# Search among crystals that contain aluminium for a target electronic permittivity

Target: an electronic permittivity of 9.361 (within 0.200) among 12 crystals that contain aluminium. Candidates are calculated one at a time with PBE+D3(BJ) using Quantum ESPRESSO. Before these calculations, all structures had been relaxed with PBE. The table lists the band gap of every candidate, taken from earlier calculations.

| candidate | structure | band gap (eV) |
|---|---|---|
| NaAlO2 | R-3m | 4.7 |
| LiAlO2 | R-3m | 6.2 |
| AlAgO2 | R-3m | 0.8 |
| AlP | zinc blende | 1.6 |
| AlHO2 | Pmn2_1 | 5.7 |
| Al3BP4 | P-43m | 1.0 |
| AlB3N4 | R3m | 2.9 |
| AlN | zinc blende | 3.3 |
| Al2AsP | P-4m2 | 1.3 |
| AlAs | zinc blende | 1.5 |
| Al3BN4 | P-43m | 3.4 |
| AlN | NiAs type | 4.8 |

Within crystals that contain aluminium, earlier data link a larger band gap with a lower electronic permittivity in most cases. This guides the choice, and the rule is not applied beyond crystals that contain aluminium.

Starting with AlHO2, the calculated electronic permittivity is 3.207. The result falls short of the target. Next is Al3BP4, whose band gap is smaller at 1.0 eV, and it gives 9.280. This matches the target of 9.361 within the tolerance, so the crystal is the one looked for.